The task is to find the pressure at which the volume per atom of Ti3Nb2V2N7 (R3m) reaches 9.12 Å³, within 0.03 Å³. Calculations with PBEsol in VASP 6.6.1 answer this. Calculations are available only at 0, 5, 10 and 20 GPa.

The first run is at 0 GPa. It gives 9.41 Å³. A result that is too high calls for a change of setting. The change is chosen because pressure lowers the volume per atom. 10 GPa is taken next. It yields 9.13 Å³. This value is close enough to the target. The search is complete.